The thickness of a film with (11-20) faces is sought at which the band gap of ScAlGaN3 (P3m1) comes to 0.4 eV, to within 0.1 eV. Runs use PBE with Quantum ESPRESSO. The entries for this crystal cover 4.6, 6.1, 7.6 and 9.2 Å and no other settings.

At 6.1 Å, the starting point, the result is 0.8 eV. The value is above the target. With one point the direction is unknown, so the next run is at 9.2 Å, giving 1.1 eV. Since the last step led away from the target, the search turns to 4.6 Å. The result is 0.4 eV. With this run the target of 0.4 eV is reached within the tolerance, after three runs in all.